## Share of Cl replaced by Br required for a target lattice parameter a of CuCl (wurtzite)

The share of Cl replaced by Br is sought at which CuCl (wurtzite) has a lattice parameter a of 3.85 Å within 0.01 Å. Each run is a PBE calculation in VASP. The choice of setting is restricted to 0, 16.7, 50, 83.3 and 100 %.

Starting at 100 % gives 4.04 Å.

With the first run at an extreme setting giving too high a value, the search can continue on one side only. It continues with 50 %, which gives 3.93 Å.

A linear estimate from the last two runs puts the target near 14 %. The closest setting available is 16.7 %, which gives 3.86 Å.

This meets the target within the tolerance, and no further runs are needed.